## Adjusting biaxial strain in the (0001) plane to bring RuMo (WC type) to a target density

Aim of these runs: find the biaxial strain in the (0001) plane at which the density of RuMo (WC type) comes to 10.889 g/cm³ within 0.030 g/cm³. Method: PBE, program: CP2K 2026.2. I can only run the calculations at -1.2, 0, +1.2 and +2.4 %.

The first setting I try is 0 %. Result: 11.081 g/cm³.

The value so far is too high. Since stretching a crystal usually lowers its density, I moved to +1.2 %, which gives 10.905 g/cm³. This is close enough to 10.889 g/cm³, and the search ends.